### Biaxial strain in the (110) plane as a control on the density of RbCdF3 (cubic perovskite)

We search for the biaxial strain in the (110) plane that brings the density of RbCdF3 (cubic perovskite) to 4.836 g/cm³ within 0.006 g/cm³, using CHGNet 0.3.0+D3(BJ) in the chgnet package. Runs are available at -2.25, -1.5, -0.75 and 0 % and at no other setting.

A first calculation at 0 % gives 4.725 g/cm³.
It is known that stretching a crystal usually lowers its density. As the present result is too low, the search continues with -0.75 % and finds 4.757 g/cm³.
From the last two runs, a linear estimate puts the target at about -2.60 %. The run at -2.25 %, the nearest available setting, returns 4.835 g/cm³.
With this the search reaches 4.836 g/cm³ within the tolerance and stops.

The next table gives each run from the description above in its original order.

| strain (%) | density (g/cm³) |
|---|---|
| 0 | 4.725 |
| -0.75 | 4.757 |
| -2.25 | 4.835 |